Which of 14 crystals that contain tin has a band gap of 2.007 eV, within 0.200 eV? To find out, I calculated the band gap with G0W0@PBE in VASP 6.6.1 for one candidate after another. The structures used here had already been relaxed with PBEsol. For all candidates the mean atomic mass was known beforehand, as listed here.

| candidate | mean atomic mass (u) |
|---|---|
| Rb2SnCl6 (Fm-3m) | 55.8 |
| SnNF (half-Heusler) | 50.6 |
| BaSrTiSnO6 (Pmmm) | 48.8 |
| K2SnF6 (P-3m1) | 34.5 |
| Zr2AuIrSn2 (R3m) | 134.8 |
| Si3Sn (R3m) | 50.7 |
| SrLi2SnS4 (I-42m) | 43.6 |
| MgZnGeSnO6 (R3) | 37.7 |
| SiGeSn2O8 (P2/m) | 38.8 |
| Si2Ge3Sn (Imm2) | 65.5 |
| HfSnSe2S2 (C2) | 86.5 |
| ScAuSn (half-Heusler) | 120.2 |
| Si2GeSnO8 (Pm) | 31.3 |
| SnSiO4 (I4_1/a) | 35.1 |

For crystals that contain tin, the earlier data suggest a pattern: the mean atomic mass and the band gap mostly move in opposite directions. So when I needed a smaller band gap, I looked at candidates with a higher mean atomic mass.

1. The first candidate was ScAuSn. Its band gap came out as 0.172 eV.
2. The result was below the target, so the next run was HfSnSe2S2, with its lower mean atomic mass of 86.5 u. It gave 2.087 eV.

This crystal is the one I was looking for, so the search ends here.